The question is at which strain along [001] under uniaxial stress the mean nearest-neighbour distance of BaSrHf2O6 (P4/mmm) reaches 2.225 Å, within 0.001 Å. This is answered by calculations with PBEsol in VASP. Apart from -2.4, -1.2, 0, +1.2 and +2.4 %, no settings are accessible to the runs.

Starting at +1.2 %, the result is 2.232 Å. The value so far is too high. Since stretching a crystal usually moves its atoms apart, the next run uses -1.2 %, which gives 2.216 Å.

A straight line through the last two runs reaches the target at about +0.1 %. The nearest available setting is 0 %, which gives 2.224 Å. That lies within the tolerance, and no further runs were needed.